Searching among crystals of space group I4/mmm for a given maximum zone-centre phonon frequency without LO shift

We look for a maximum zone-centre phonon frequency without LO shift of 237 cm⁻¹, within 10 cm⁻¹, among 13 crystals of space group I4/mmm. The candidates are calculated one after the other with PBE+D3(BJ), run in VASP 6.6.1. Before we begin, it helps to see what is known. Earlier calculations give the following volumes per atom for the candidates.

| candidate | volume per atom (Å³) |
|---|---|
| CdBi2 | 27.89 |
| PdBi2 | 24.06 |
| PdAs2 | 16.98 |
| TaAs2 | 16.30 |
| PdP2 | 14.48 |
| Al2Cu | 14.02 |
| PtAs2 | 17.41 |
| LaI2 | 34.73 |
| WSi2 | 13.26 |
| CuBi2 | 23.93 |
| Pt3Te2 | 20.57 |
| MoAs2 | 15.69 |
| GeF4 | 12.69 |

Earlier results for crystals of space group I4/mmm show that those with a larger volume per atom mostly have a lower maximum zone-centre phonon frequency without LO shift. We use this to guide the choice. Our first calculation is for CdBi2. The maximum zone-centre phonon frequency without LO shift is 99 cm⁻¹. We are below the target, so the next crystal should have a smaller volume per atom. CuBi2 fits, with 23.93 Å³, and gives 108 cm⁻¹. The result falls short of the target. So we look for a smaller volume per atom and take Pt3Te2, with 20.57 Å³. Its result is 195 cm⁻¹. Drawing a straight line through the last two results, we expect the target near a volume per atom of 18.95 Å³. The closest remaining candidate is PtAs2 at 17.41 Å³, and it gives 172 cm⁻¹. This is a setback. PtAs2 lands further from the target, contrary to the rule of thumb, which shows that the volume per atom is not the only factor. We keep searching. We are below the target, so the next crystal should have a smaller volume per atom. PdP2 fits, with 14.48 Å³, and gives 241 cm⁻¹. That is close enough to 237 cm⁻¹, and the search ends with this crystal.